### Picking a crystal by longitudinal speed of sound from crystals that contain gallium

I look among 11 crystals that contain gallium for one with a longitudinal speed of sound of 8.632 km/s, to within 0.200 km/s. Each candidate is calculated in turn with MACE-MPA-0 in MACE.

I already have the mean atomic mass for each of them:

\begin{tabular}{lrr}
\hline
candidate & structure & mean atomic mass (u) \\
\hline
Al2GaIn3Sb4As2 & Cm & 92.09 \\
NaGdGa6 & P4/mmm & 74.82 \\
ScGaInN3 & Cm & 45.25 \\
GaIn2Cu3O6 & P-3m1 & 48.83 \\
V2Ga2CoRe3 & R3m & 107.36 \\
GaCuHg2Se3S & Cc & 100.43 \\
YSc3Ga2N6 & Cm & 37.27 \\
AlGa3In2Sb6 & P31m & 99.70 \\
ScAl2GaO6 & P-3m1 & 26.46 \\
Ga5In3N8 & Pm & 50.32 \\
Sc4GaInN6 & Pm & 37.37 \\
\hline
\end{tabular}

For crystals that contain gallium, earlier results suggest that the longitudinal speed of sound is mostly lower where the mean atomic mass is higher. I pick candidates on that basis.

I start with YSc3Ga2N6: 6.180 km/s. Below target, so I go to ScAl2GaO6, with a lower mean atomic mass of 26.46 u, and get 8.676 km/s. This is the crystal I was looking for, and the search ends after two runs.